# Elastic constant C44 as a criterion for choosing among crystals of space group P4/mmm that contain silver

The question considered here is which of 13 crystals of space group P4/mmm that contain silver has an elastic constant C44 of 39.0 GPa, within 3.0 GPa. The elastic constant C44 is calculated for one candidate at a time with MACE-MPA-0 in MACE 0.3.16.

The formation energy of each candidate, known from earlier calculations, is listed in the table below.

| candidate | formation energy (eV/atom) |
|---|---|
| Al2CuAg | −0.095 |
| AgRh3 | 0.149 |
| Mn3Cu5Ag2 | 0.139 |
| Cd2AgCCl | 0.290 |
| V3Zn8Ag | 0.035 |
| InNiCuAg | 0.034 |
| TiAlAg2 | −0.033 |
| AgAu | −0.056 |
| SrAgO2 | −1.598 |
| Co2NiAg | 0.343 |
| Mn3Al5Ag2 | −0.190 |
| CaLa2CdAg4 | −0.295 |
| InAgPt2 | −0.300 |

For crystals of space group P4/mmm that contain silver, previous results indicate that the elastic constant C44 is mostly higher where the formation energy is higher. The choice of the next candidate is based on this trend.

CaLa2CdAg4 is calculated first and gives 12.1 GPa. The value lies below the target. The search therefore turns to AgRh3, whose formation energy of 0.149 eV/atom is higher, and obtains 77.9 GPa. The last two results, joined by a straight line, suggest a formation energy of about −0.113 eV/atom. Among the candidates not yet calculated, Al2CuAg (−0.095 eV/atom) is closest. It gives 16.4 GPa. Drawing a straight line through the last two points, one expects the target at a formation energy of roughly −0.005 eV/atom. TiAlAg2, with −0.033 eV/atom, lies nearest to this and yields 71.8 GPa. This is too high, so a crystal with a lower formation energy is taken next: AgAu, whose formation energy is −0.056 eV/atom. It gives 37.5 GPa. This crystal is the one sought, and the search concludes after five runs.